Finding a Fermi velocity match among crystals that contain nitrogen

Which of 9 crystals that contain nitrogen has a Fermi velocity of 3.79 ×10⁵ m/s, within 0.20 ×10⁵ m/s? Candidates are calculated one by one with PBEsol in the unnamed code.

Mean nearest-neighbour distance of the candidates, from earlier calculations:

```json
[
  {"candidate": "HfWN2 (P3m1)", "mean nearest-neighbour distance (Å)": 1.994},
  {"candidate": "MoN (zinc blende)", "mean nearest-neighbour distance (Å)": 1.993},
  {"candidate": "WN (rock salt)", "mean nearest-neighbour distance (Å)": 2.155},
  {"candidate": "ScZrN2 (R-3m)", "mean nearest-neighbour distance (Å)": 2.253},
  {"candidate": "HfTiN2 (R3m)", "mean nearest-neighbour distance (Å)": 2.012},
  {"candidate": "TaMoN (P3m1)", "mean nearest-neighbour distance (Å)": 2.120},
  {"candidate": "Hf2CN (R3m)", "mean nearest-neighbour distance (Å)": 2.123},
  {"candidate": "ZrHfN2 (R3m)", "mean nearest-neighbour distance (Å)": 2.105},
  {"candidate": "NbN (Cm)", "mean nearest-neighbour distance (Å)": 2.086}
]
```

Among crystals that contain nitrogen, earlier results link a larger mean nearest-neighbour distance to a higher Fermi velocity in most cases. The search uses this to pick the next candidate. Starting point WN, result 8.39 ×10⁵ m/s. Result too high. Next candidate MoN, mean nearest-neighbour distance 1.993 Å, smaller than before. Result 3.88 ×10⁵ m/s. Target met. This crystal ends the search after two runs.